Screening crystals of four elements for a target Young's modulus

The task is to find, among 14 crystals of four elements, one whose Young's modulus is 311.20 GPa within 10.00 GPa. Calculations use PET-OMAD-S in UPET, one crystal at a time. For each candidate, the formation energy from earlier calculations is as follows.

```
candidate            formation energy (eV/atom)
ZnCdAsCl (R3m)                           -0.394
Ta2V2CN (P3m1)                           -0.768
Zr3Ti2VC6 (C2/m)                         -0.813
Zn3CdSe3S (R3m)                          -0.662
AlGaIn2Sb4 (I-4)                         -0.094
Y2ScInN4 (P4mm)                          -1.376
MgCd5Te3Se3 (P3m1)                       -0.532
Al8Bi2SbAs5 (I-42m)                      -0.218
PdPtSnBi (P-6m2)                         -0.413
Hf2TiNbN4 (R3m)                          -1.742
AgHgTeI (Pmma)                           -0.211
In3SbAsP (P3m1)                          -0.123
Y6GaPbB2 (P4/mmm)                        -0.360
YSc2AlN4 (C2/m)                          -1.705
```

The choice is guided by earlier results for crystals of four elements: where the formation energy is higher, the Young's modulus is mostly lower.

Calculated first, AgHgTeI has a Young's modulus of 17.54 GPa. Too low, so next is Y2ScInN4, with its lower formation energy (-1.376 eV/atom). It comes out at 268.60 GPa. Joining the last two results by a straight line points to a formation energy of about -1.574 eV/atom. Among the rest, YSc2AlN4, at -1.705 eV/atom, is closest. Its result is 312.88 GPa. This crystal is the one looked for, found after three runs.